**Locating the wanted shear modulus among crystals with the rock-salt structure**

Goal: a shear modulus of 128.47 GPa, within 5.00 GPa, among 12 crystals with the rock-salt structure. One candidate per run, calculated with PET-MAD-S 1.6 in UPET. The table lists the mean nearest-neighbour distance for each candidate, taken from earlier calculations.

| candidate | mean nearest-neighbour distance (Å) |
|---|---|
| HfN | 2.26 |
| ZrN | 2.30 |
| LiI | 2.99 |
| ZrGe | 2.73 |
| MgSe | 2.74 |
| TlCl | 3.22 |
| TlBr | 3.34 |
| CdSe | 2.84 |
| CaTe | 3.19 |
| HfC | 2.32 |
| LaN | 2.62 |
| CdTe | 3.04 |

For crystals with the rock-salt structure, the shear modulus is mostly lower where the mean nearest-neighbour distance is larger, according to earlier results. The next candidate is chosen on this basis.

The first candidate is ZrGe, with a shear modulus of 33.39 GPa. To raise the result, ZrN is tried, with a smaller mean nearest-neighbour distance of 2.30 Å. It gives 132.16 GPa. This crystal is the match, found after two runs.